The search covers 12 crystals that contain tellurium and stops at one whose minimum direct gap is 2.650 eV, within 0.090 eV. Calculations use SCAN in GPAW, one candidate per run. These calculations start from structures relaxed with another method, r2SCAN.

Already known for every candidate is the mean atomic mass, listed here:

```
candidate,mean atomic mass (u)
Ge6Te3Se2S (C2/m),84
Mg2AlCuTe4 (I-42m),81
Cd4TeSe3 (Cm),102
ZnTe (wurtzite),96
Cs2TeBr6 (Fm-3m),97
CaMg2CdTe4 (Cm),89
ZnBeTeS (Cm),59
MgTe (NiAs type),76
InTe (I4/mcm),121
In2TeS (Ima2),97
K2Te (antifluorite),69
ZnCdTe2 (P3m1),108
```

Earlier results for crystals that contain tellurium show that those with a higher mean atomic mass mostly have a smaller minimum direct gap. The search uses this to choose the next candidate.

Calculation of InTe comes first and gives 0.257 eV. Too low. The next candidate, MgTe, has a lower mean atomic mass of 76 u and gives 2.636 eV. This crystal is the one that was looked for, and the search ends after two runs.